## AlGa2As2P (P3m1): biaxial strain in the (11-20) plane required for a given in-plane stress

For AlGa2As2P (P3m1), the biaxial strain in the (11-20) plane giving an in-plane stress of -1.178 GPa, to within 0.200 GPa, was sought through a series of calculations with MACE-MPA-0 in MACE 0.3.16. The runs were restricted to the following settings: -1.5, -0.75, +0.75 and +1.5 %.

At -1.5 %, the starting point, the result was -2.312 GPa. +0.75 % was tried next and gave 1.099 GPa. It had been chosen because the value was too low and because more stretching needs more tensile stress. The straight line through the two most recent results crossed the target near -0.75 %. At -0.75 %, the nearest available setting, the result was -1.144 GPa. This was within the tolerance, and the search ended.